**Maximum zone-centre phonon frequency without LO shift across crystals that contain barium and choice of a crystal with the wanted value**

Here the question is which of 10 crystals that contain barium reaches a maximum zone-centre phonon frequency without LO shift of 357.7 cm⁻¹ within 30.0 cm⁻¹, answered by calculating one candidate at a time with PET-OMat-S in UPET.

From earlier calculations, the volume per atom is already known for every candidate. These values are collected below.

| candidate | structure | volume per atom (Å³) |
|---|---|---|
| BaEuAl8 | Cmmm | 22.55 |
| BaAl4 | I4/mmm | 23.75 |
| BaZrAl2O6 | P4/mmm | 10.78 |
| BaEuHf2O6 | P4/mmm | 14.45 |
| BaTiCuH6 | F-43m | 12.73 |
| BaSi2 | P-3m1 | 25.75 |
| Ba2VRuO6 | P4/mmm | 13.04 |
| BaSrCd4Si4 | Cm | 23.98 |
| BaGaGeH | P3m1 | 21.76 |
| BaSrAl7Ge | P4mm | 22.88 |

For crystals that contain barium, earlier results indicate that the maximum zone-centre phonon frequency without LO shift is mostly lower where the volume per atom is larger. This relation was used to choose candidates. First in line is BaSrCd4Si4, yielding 281.5 cm⁻¹. Below target. Next is BaSrAl7Ge, chosen for its smaller volume per atom (22.88 Å³), with the result 325.1 cm⁻¹. A linear estimate from the last two results places the target near a volume per atom of 22.06 Å³, so BaGaGeH, at 21.76 Å³ the closest among those left, is calculated next. It yields 1136.5 cm⁻¹. The linear estimate based on the last two results is a volume per atom of about 22.84 Å³. Of the candidates not yet calculated, BaEuAl8 (22.55 Å³) lies nearest and yields 360.9 cm⁻¹. Because this result lies within the tolerance, this crystal is the one sought, identified after four runs.